### Search over share of H replaced by O for a chosen lattice parameter a of LaH2F (P6/mmm)

Which share of H replaced by O gives LaH2F (P6/mmm) a lattice parameter a of 4.179 Å, within 0.002 Å? Each run is a PBEsol calculation in VASP. Runs are limited to 0, 4.17, 6.25 and 12.5 %.

At 6.25 % the calculation gives 4.155 Å. Below target. To find the direction, a second run at 4.17 %: 4.151 Å. Wrong direction. Next run on the other side, at 12.5 %: 4.179 Å. This is within the tolerance, so the search ends.

All runs described above are listed below in the order in which they were made.

| share replaced (%) | a (Å) |
|---|---|
| 6.25 | 4.155 |
| 4.17 | 4.151 |
| 12.5 | 4.179 |